Screening crystals of space group P-6m2 for a target bulk modulus

We are given 15 crystals of space group P-6m2 and wish to find one whose bulk modulus lies within 9.0 GPa of 224.8 GPa. The bulk modulus is computed for a single candidate at a time, with PET-MAD-S 1.6 in UPET. From earlier calculations, the mean nearest-neighbour distance of each candidate is already known, as listed below.

```
candidate,mean nearest-neighbour distance (Å)
Hf2NbMoN4,2.205
Sr2Ag2SbAs,2.924
InAu2Sb,2.826
YNbSeN2,2.226
W2MoN3,2.167
TaNb2CN2,2.226
Sr2Y2P2C,2.763
CaLiY6,3.568
Zr4HgGeC2,2.481
Ta2AsP,2.553
NbVPC,2.233
TiTa2CN2,2.202
Hf7Nb2,2.898
VWC2,2.044
ZrTaNb2N4,2.207
```

In earlier results for crystals of space group P-6m2, those with a larger mean nearest-neighbour distance have mostly had a lower bulk modulus, so we choose candidates with this in mind.

The search opens with Hf7Nb2, which gives 104.4 GPa. That is too low, so we turn to a crystal with a smaller mean nearest-neighbour distance: Zr4HgGeC2, whose mean nearest-neighbour distance is 2.481 Å. It gives 115.4 GPa. Since the value is too low, we choose VWC2, with a smaller mean nearest-neighbour distance of 2.044 Å, and obtain 255.3 GPa. Drawing a straight line through the two most recent results, we expect the target near a mean nearest-neighbour distance of 2.139 Å. The closest remaining candidate is W2MoN3, at 2.167 Å, which yields 319.5 GPa. The value for W2MoN3 lies further from the target than before. The mean nearest-neighbour distance is evidently not all that counts, and we proceed. Since the value is too high, we choose NbVPC, with a larger mean nearest-neighbour distance of 2.233 Å, and obtain 222.2 GPa. With this result we have found the crystal sought, and the search ends.